GeCl3 (R-3): minimum direct gap against pressure

The task is to determine the pressure that brings the minimum direct gap of GeCl3 (R-3) to 3.383 eV, allowing a deviation of 0.001 eV. Each run is an LDA calculation in GPAW. Structural relaxation was carried out separately, with HSE06+D3, prior to these calculations. Consider only 0, 1, 2, 3 and 4 GPa, since runs at any other setting are not possible here.

We begin at 0 GPa and obtain 3.380 eV.
The first value is too low, and it was obtained at an end of the range. Only one direction is left. Setting 2 GPa gives 3.422 eV.
Since the target falls between the values at 0 GPa and 2 GPa, we try 1 GPa, which lies in between, and obtain 3.385 eV.
Result. Between 0 GPa and 1 GPa there is no further setting, and the target 3.383 eV lies between their results. Neither is within the tolerance. The best available choice is 1 GPa, which gives 3.385 eV. Interpolating linearly, the target corresponds to about 0.6 GPa.